# Target lattice parameter b of MgSn5O6 (Cm): scan in pressure

At which pressure does MgSn5O6 (Cm) reach a lattice parameter b of 5.397 Å, within 0.009 Å? This is determined by calculations with SevenNet-l3i5+D3(BJ) in SevenNet. Calculations are available only at 0, 3, 6 and 9 GPa.

The search starts at 0 GPa, which gives 5.449 Å. 6 GPa is chosen next. The value so far is too high, and pressure usually shortens the lattice parameters. The run with 6 GPa gives 5.338 Å.

A linear estimate based on the last two runs gives 2.8 GPa. The closest available setting is 3 GPa. It yields 5.391 Å. That lies within the tolerance, so no further runs are made.